Search among crystals of space group Cm for a specified mean nearest-neighbour distance

To find which of 15 crystals of space group Cm has a mean nearest-neighbour distance of 2.83 Å within 0.03 Å, calculations with PET-OMat-S+D3(BJ) in UPET were carried out candidate by candidate.

For all candidates, the mean atomic mass is known in advance, as listed below.

```
candidate     mean atomic mass (u)
Al6SbAs3P2                   47.53
Al5Ga3Sb2As6                 64.82
Al2In2BAs5                   66.90
Ga2InSe3                     81.86
AlGa3O6                      33.21
W2Se3S                      106.11
Ga2InN3                      49.38
Ga4Se3S                      68.48
Be2IBr3                      64.11
Cd4HgTe2Se3                 114.23
Nb2Br5Cl3                    69.17
Cs3Bi7Se12                  127.69
AlInSbP                      73.63
Al5Ga3Sb3As5                 67.75
Cd3HgTe4                    131.03
```

In the search, use was made of the tendency, seen in earlier results for crystals of space group Cm, of a higher mean atomic mass to go mostly with a larger mean nearest-neighbour distance.

The first candidate is Al5Ga3Sb2As6, whose mean nearest-neighbour distance was calculated as 2.48 Å.

Too low a result led to the choice of a crystal with a higher mean atomic mass, namely W2Se3S (106.11 u), which yielded 2.47 Å.

Contrary to expectation, the result for W2Se3S lies further from the target, so the mean atomic mass alone is not decisive. Further candidates were then calculated. As the value fell short of the target, Cd3HgTe4, whose mean atomic mass is higher at 131.03 u, was calculated next and gave 2.83 Å.

The result matches the target of 2.83 Å, and the search among the crystals was ended.